Searching crystals of the NiAs type for one with a wanted bulk modulus

You wanted to know which of the 11 crystals of the NiAs type has a bulk modulus of 81 GPa, within 6 GPa. Since the bulk modulus has to be calculated for one candidate at a time, I ran them one after another with PBE in VASP.

For each candidate, the mean nearest-neighbour distance is known from earlier calculations. Here they are:

| candidate | mean nearest-neighbour distance (Å) |
|---|---|
| TiAs | 2.61 |
| InTe | 3.16 |
| AlAs | 2.65 |
| PdSi | 2.52 |
| ScN | 2.27 |
| NaBr | 3.05 |
| WN | 2.20 |
| PtSi | 2.54 |
| TaAs | 2.64 |
| AuHg | 2.84 |
| NiSi | 2.36 |

Among crystals of the NiAs type, a larger mean nearest-neighbour distance has mostly gone with a lower bulk modulus in earlier results, which helped decide which candidate to try. My first choice was PtSi, and its bulk modulus turned out to be 181 GPa. That is too high, so next I took a crystal with a larger mean nearest-neighbour distance: AuHg, whose mean nearest-neighbour distance is 2.84 Å. It gave 63 GPa. That is too low, so next I took a crystal with a smaller mean nearest-neighbour distance: AlAs, whose mean nearest-neighbour distance is 2.65 Å. It gave 83 GPa. That makes this crystal the one being looked for, and the search stops here.